Locating a crystal with a given minimum direct gap among crystals of space group R3m

In this exercise, the minimum direct gap of 16 crystals of space group R3m is calculated one candidate at a time, using SCAN in VASP, until one comes within 0.1 eV of 2.6 eV. Each crystal structure was first relaxed with PBEsol, and the calculations were then performed on the relaxed structures.

The table below lists the mean atomic mass of each candidate, which is already known.

| candidate | mean atomic mass (u) |
|---|---|
| AlGa3Sb4 | 90.40 |
| Cd5Te3Se2 | 110.28 |
| Y2ScInN4 | 49.20 |
| Al2AsP | 39.96 |
| Zn3AlInO6 | 39.45 |
| Sc4GaN5 | 31.96 |
| Mg4Zn3O7 | 28.95 |
| Pb7Se3S4 | 129.68 |
| GaAlSb2 | 85.06 |
| GePbTeSe | 121.60 |
| Y2ScGaN4 | 43.56 |
| CuBiTeSe | 119.77 |
| Al4Sb3As | 68.52 |
| Y2ScAlN4 | 38.22 |
| Al4AsP3 | 34.47 |
| SnPbTeS | 121.39 |

Among crystals of space group R3m, a higher mean atomic mass has mostly gone with a smaller minimum direct gap in earlier results. This helps us decide which candidate to try. The first candidate is Mg4Zn3O7, whose minimum direct gap comes out at 3.0 eV. The value lies above the target, and the next choice is therefore Y2ScGaN4, with a higher mean atomic mass of 43.56 u. Its result is 1.8 eV. From a straight line through the two most recent results, we need a mean atomic mass of about 33.82 u. Al4AsP3, with 34.47 u, is the closest of the remaining candidates and gives 2.6 eV. This is the crystal we were looking for, so the search stops here.